Our task concerns Co3PdPt2O6 (C2/m). We look for the pressure at which its mean nearest-neighbour distance is 1.9067 Å, within 0.0020 Å. The calculations use PBEsol and run in CP2K. Keep in mind that only a few settings are available. They are 0, 4, 8 and 16 GPa.

The first run is at 0 GPa. It gives 1.9150 Å.

The current value is too high. Here the physics helps, since pressure usually brings the atoms closer together. The next setting is therefore 4 GPa. It gives 1.9064 Å.

That is what we wanted. The target of 1.9067 Å is reached within the tolerance, and the search ends after two runs.